This part of the data set looks for a crystal among 10 crystals that contain cadmium whose band gap is 1.6 eV, to within 0.1 eV. Candidates are calculated one after the other with PBEsol in Quantum ESPRESSO 7.5.

The table below shows the formation energy of every candidate, as known from earlier calculations.

| candidate | structure | formation energy (eV/atom) |
|---|---|---|
| Cd4P6ICl | C2 | -0.3255 |
| VInCd2O6 | C2/m | -1.6140 |
| Zn4CdSe3S2 | I-4m2 | -0.6840 |
| NaYCdN2 | P-4m2 | -0.3458 |
| MgCdHgSe3 | P3m1 | -0.6464 |
| BeCdF4 | Cmmm | -2.4768 |
| ZnCd4Te3Se2 | R3m | -0.4351 |
| Mg2ZnCd2Te5 | R3m | -0.5402 |
| Li2CdGe2Sn | R3m | -0.2053 |
| CdPbSe2 | R3m | -0.3899 |

Earlier results for crystals that contain cadmium show that those with a higher formation energy mostly have a smaller band gap, and this guided the choice of candidates.

1. For Li2CdGe2Sn, the first crystal tried, the result is 0.0 eV.
2. The result is too low. A crystal with a lower formation energy is chosen next, namely VInCd2O6, with -1.6140 eV/atom, and the calculation gives 1.2 eV.
3. Since the value lies below the target, the search moves to a lower formation energy and takes BeCdF4 (-2.4768 eV/atom), which yields 3.7 eV.

The search therefore closed without finding a suitable crystal. Both the rule that guided it and the values obtained so far suggest a formation energy between -2.4768 eV/atom and -1.6140 eV/atom, yet none of the candidates still untried lies within those bounds. The value for VInCd2O6, 1.2 eV, was the closest one reached.